## Setting the band gap of SnSiO4 (P2_1/c) by varying the strain along [100] under uniaxial stress

We search for the strain along [100] under uniaxial stress that sets the band gap of SnSiO4 (P2_1/c) to 2.068 eV within 0.008 eV. Each run uses PBEsol in VASP 6.6.1. Calculations are available only at -1, 0, +1 and +2 %.

At +1 %, the first calculation yields 2.013 eV.

This value is too low. One run does not show the direction, so we try -1 %. It gives 2.122 eV.

A straight line through the last two runs reaches the target near 0.0 %. The nearest available setting is 0 %. It gives 2.067 eV.

The target, 2.068 eV, is thus met within the tolerance. In total the search took three runs.